The question is which strain along [0001] under uniaxial stress gives LaErAsP (R3m) a volume per atom of 25.716 Å³, with a tolerance of 0.006 Å³. SevenNet-0 calculations in SevenNet settle it. Only the settings 0, +0.5, +1 and +1.5 % are available for calculation, and no values in between can be run.

First, +1.5 %: the run gives 25.800 Å³. It is known that stretching a crystal usually gives it more volume. Because the current value is too high, the next run used +0.5 % and obtained 25.719 Å³. This is within the tolerance. The search is complete after two runs.